## PaInRu2 (Heusler): finding the biaxial strain in the (001) plane that gives the wanted density

Using PBEsol in VASP 6.6.1, I searched for the biaxial strain in the (001) plane at which PaInRu2 (Heusler) has a density of 12.653 g/cm³, to within 0.005 g/cm³. The available runs cover -1.6, -0.8, 0, +0.8 and +1.6 % and nothing in between.

The first run, at −1.6 %, gives 12.689 g/cm³. With the value too high, I used what is known from physics: stretching a crystal usually lowers its density. That pointed me to −0.8 %, and the run gave 12.655 g/cm³. This result meets the target within the tolerance, and two runs were enough.